Search over biaxial strain in the (0001) plane for a set band gap of AlN (wurtzite)

The band gap of AlN (wurtzite) should come to 4.8 eV (tolerance 0.1 eV). The biaxial strain in the (0001) plane is varied, and each setting is calculated with G0W0@PBE in VASP 6.6.1. Structures used here were first relaxed at the PBEsol level. Calculations are limited to 0, +1.5, +3 and +4.5 %.

The first setting tried is 0 %, which gives 5.8 eV. First run used the outermost setting, and the value was too high. That leaves settings on one side only. Next: +3 %, which gives 5.1 eV. A straight line through the last two runs reaches the target at about +4.3 %. The nearest available setting is +4.5 %, which gives 4.8 eV. Target reached, and the search ends after three runs.